Target: a formation energy of -1.31 eV/atom within 0.05 eV/atom. Candidates: 11 crystals that contain aluminium. Calculations: MACE-MPA-0, MACE 0.3.16, one at a time.

Earlier calculations give the following values of volume per atom for the candidates.

| candidate | structure | volume per atom (Å³) |
|---|---|---|
| AlSb | wurtzite | 29.939 |
| Al3BSb4 | P-43m | 27.038 |
| AlGaCu2O4 | P-31m | 10.869 |
| Li2AlInTe4 | I-4 | 31.956 |
| AlInCu2S4 | P-3m1 | 20.956 |
| AlIn5PN5 | P3m1 | 16.504 |
| YScAlInN4 | Cm | 12.406 |
| Al4CoCu2Ir | Cmm2 | 13.001 |
| LiAlSi | P4/nmm | 17.419 |
| Al5BN6 | R3 | 9.742 |
| AlAgSn | I4mm | 20.788 |

The choice is guided by earlier results for crystals that contain aluminium, in which those with a larger volume per atom mostly also have a higher formation energy.

For Li2AlInTe4, the first candidate, the formation energy is -0.70 eV/atom.

Too high, so a crystal with a smaller volume per atom is next: Al3BSb4, with volume per atom 27.038 Å³. It gives 0.05 eV/atom.

Result for Al3BSb4: further from the target, against expectation from volume per atom. The search continues nonetheless. Since the last result is too high, the next candidate has a smaller volume per atom: Al5BN6, at 9.742 Å³, giving -1.28 eV/atom.

The result matches the target -1.31 eV/atom, so this is the crystal looked for. The search stops after three runs.